### Films with (010) faces that contain oxygen: selection by electron affinity

Which of 9 films with (010) faces that contain oxygen has an electron affinity of 2.371 eV, within 0.200 eV? To answer this, the electron affinity is calculated for one candidate at a time with LDA in CP2K. Structural relaxation preceded the calculations and was carried out with PBE. Values of the band gap, taken from earlier calculations, are shown for every candidate in the table.

| candidate | crystal structure | film | band gap (eV) |
|---|---|---|---|
| TiSnPb2O6(010) | Amm2 | 12.0 Å | 1.921 |
| Ge2N2O(010) | Cmc2_1 | 11.7 Å | 1.717 |
| MgZnO2(010) | Cm | 5.0 Å | 1.948 |
| MgZn2O3(010) | – | 15 Å, Zn at the surface | 1.441 |
| ZrO2(010) | P2_1/c | 10.5 Å | 2.152 |
| SnSiO4(010) | Cmmm | 6.5 Å | 1.415 |
| LaInCu2O4(010) | C2/m | 9.1 Å | 1.145 |
| MgCd3O4(010) | Cm | 5.3 Å | 1.078 |
| Ag2O3(010) | Fdd2 | 9.7 Å | 0.158 |

Guided by earlier results for films with (010) faces that contain oxygen, in which a larger band gap mostly came with a smaller electron affinity, the search picks its candidates accordingly. First in line is SnSiO4(010). Its calculated electron affinity is 6.615 eV. The value is above the target. Moving to a larger band gap, the search turns to ZrO2(010) (2.152 eV), which gives 1.854 eV. According to a linear estimate from the last two results, the target corresponds to a band gap of about 2.072 eV. The nearest remaining candidate is MgZnO2(010), at 1.948 eV, which yields 3.972 eV. The search ended without a match. Based on the results gathered and the rule that guided the search, the wanted crystal was expected to have a band gap between 1.948 eV and 2.152 eV, yet none of the untried candidates fell within that range. The closest result was that of ZrO2(010), at 1.854 eV.